## Searching films with (11-20) faces for a target ionisation energy

This search goes through 8 films with (11-20) faces until one reaches an ionisation energy of 5.81 eV within 0.07 eV. Calculations use r2SCAN in VASP, one candidate at a time. Previous calculations provide the band gap of every candidate, as listed below.

| candidate | crystal structure | film | band gap (eV) |
|---|---|---|---|
| KYS2(11-20) | R-3m | 6.1 Å | 2.19 |
| Cd2TeSe(11-20) | P3m1 | 6.7 Å | 2.09 |
| Cd2PI(11-20) | P3m1 | 4.3 Å | 2.54 |
| MgCdSe2(11-20) | R3m | 8.6 Å | 2.47 |
| BaCd2P2(11-20) | P-3m1 | 4.5 Å | 1.38 |
| MgSiO3(11-20) | R3c | 7.3 Å | 4.33 |
| CdHg2Te3(11-20) | P3m1 | 9.2 Å | 1.16 |
| ZnCdHgTe3(11-20) | P3m1 | 9.0 Å | 1.53 |

For films with (11-20) faces, earlier results link a larger band gap to a higher ionisation energy in most cases. This trend guides which candidate is tried next.

First, MgCdSe2(11-20) is calculated, giving an ionisation energy of 6.29 eV. The result is above the target. We move to a smaller band gap and try Cd2TeSe(11-20) (2.09 eV), which gives 5.85 eV. This is the crystal the search was looking for.